The question is at which biaxial strain in the (001) plane the in-plane stress of BaTiO3 (cubic perovskite) reaches 3.065 GPa, within 0.300 GPa. Calculations with rigid-ion Morse in LAMMPS 22 Jul 2025 are used to answer it. No settings other than -1.5, -0.75, +0.75 and +1.5 % could be computed in this series.

The series began at +0.75 %, with a result of 1.506 GPa.

Given that more stretching needs more tensile stress, a value that is too low indicates on which side the next setting should lie. Accordingly, +1.5 % was chosen and gave 2.915 GPa. The result agrees with the target of 3.065 GPa within the tolerance, so no further runs are needed. The search took two runs.